## What pressure gives ZrTiTa2Si2 (Amm2) the volume per atom we want?

We want the pressure at which ZrTiTa2Si2 (Amm2) has a volume per atom of 15.27 Å³, to within 0.05 Å³, and we find it with LDA calculations in VASP 6.6.1. Only 0, 3, 6, 9 and 12 GPa are available as settings for the runs.

We start at 0 GPa and get 16.21 Å³. With the current value too high, we can use a simple physical fact. Pressure lowers the volume per atom. Following this, the search moves to 6 GPa and obtains 15.66 Å³. On a straight line through the last two points, the target sits at about 10.3 GPa. The closest setting available is 9 GPa, with a result of 15.42 Å³. The last two runs, joined by a straight line, reach the target at roughly 10.9 GPa. So the next run is at 12 GPa, the nearest setting available, giving 15.19 Å³. Neither 9 GPa nor 12 GPa works. These neighbouring settings give results on either side of the target of 15.27 Å³, but both fall outside the tolerance. The best we can do is 12 GPa, which gives 15.19 Å³, while a straight line between the two results crosses the target at about 11.0 GPa.